From a set of 11 crystals of four elements, a crystal with a transverse speed of sound of 1.85 km/s is sought, with a tolerance of 0.10 km/s. The transverse speed of sound is computed for one candidate at a time using PET-MAD-S 1.6 in UPET 0.3.1.

For all candidates, the volume per atom has already been calculated. The values are collected below.

\begin{tabular}{lrr}
\hline
candidate & structure & volume per atom (Å³) \\
\hline
AlGa2As2P & P1 & 21.99 \\
Ca2Mg4As3N & Cm & 21.00 \\
Sr2VAlO6 & Fm-3m & 10.93 \\
TiTa2NbC4 & C2/m & 10.91 \\
Al4In2As5P & Pm & 24.20 \\
ZrHfTiN3 & P2\_1/m & 11.13 \\
Ca2Li2AsP & Pmm2 & 20.59 \\
Sc4ZnCdSe8 & C2 & 28.95 \\
TiTaAlRu & P4mm & 15.65 \\
YAl3Ga2N6 & Cm & 11.86 \\
Zr2HfTiN4 & Pmm2 & 11.44 \\
\hline
\end{tabular}

Among crystals of four elements, a larger volume per atom has mostly been found together with a lower transverse speed of sound in earlier results, and the search is directed accordingly.

The search begins with Zr2HfTiN4. Its transverse speed of sound is calculated to be 4.47 km/s. The target has been exceeded, which calls for a larger volume per atom. The next candidate is Sc4ZnCdSe8, with 28.95 Å³, and the result is 1.57 km/s. Being below the target, this result points to a crystal with a smaller volume per atom. Al4In2As5P, whose volume per atom is 24.20 Å³, gives 2.86 km/s. The search ends without a match. Based on the results so far and the rule that guided the search, the wanted crystal should have a volume per atom between 24.20 Å³ and 28.95 Å³, but none of the remaining candidates falls in that interval. After three runs, the closest result was that of Sc4ZnCdSe8, at 1.57 km/s.